At which biaxial strain in the (001) plane does the density of ZrTiO4 (I-4m2) come to 4.19 g/cm³, within 0.01 g/cm³? We find out with PBE in CP2K. Only a fixed set of settings is available: -1, 0, +1 and +2 %.

At +1 % the calculation gives 4.22 g/cm³. Our current result is too high. Because stretching a crystal usually lowers its density, we choose +2 % next. That run gives 4.19 g/cm³. This is close enough. We end the search here.